## Which of the crystals of space group F-43m reaches the wanted maximum atomic spin moment

Which of 9 crystals of space group F-43m reaches a maximum atomic spin moment of 1.58 μB, within 0.08 μB? To answer this, the maximum atomic spin moment is computed with r2SCAN in the unnamed code for one candidate at a time. For each candidate, the mean nearest-neighbour distance is known from previous calculations. The values are as follows.

| candidate | mean nearest-neighbour distance (Å) |
|---|---|
| TiNi4GeO8 | 1.876 |
| Cu6SiO8 | 1.816 |
| MnCoIrGe | 2.565 |
| MnCoPtGe | 2.613 |
| FeCoRuGe | 2.533 |
| TiNi4PbO8 | 1.960 |
| InAgPdRe | 2.806 |
| Fe2RuSn | 2.647 |
| Fe2CoSn | 2.586 |

For crystals of space group F-43m, a larger mean nearest-neighbour distance has mostly been found together with a larger maximum atomic spin moment in earlier results. The search uses this to decide which candidate to calculate next.

For FeCoRuGe, the first crystal calculated, the maximum atomic spin moment is 3.16 μB.

With the last result too high, TiNi4GeO8 is chosen next for its smaller mean nearest-neighbour distance of 1.876 Å. Its calculation gives 1.64 μB.

The result matches the target of 1.58 μB within the tolerance, so the search stops with this crystal.